We want the pressure at which Nb3Co8Mo (P-4m2) has a lattice parameter c of 6.598 Å, within 0.005 Å. To find it, runs are made with PBE in the unnamed code. Calculations can be run only at the following settings: 0, 3, 6 and 12 GPa.

Starting at 0 GPa, we obtain 6.706 Å. As things stand the result is too high. We know that pressure usually shortens the lattice parameters, and this points towards 3 GPa. That setting gives 6.678 Å. From the last two runs, a linear estimate places the target near 11.6 GPa. The run at 12 GPa, the nearest available, yields 6.600 Å. The value lies inside the tolerance, so the search finishes with three runs.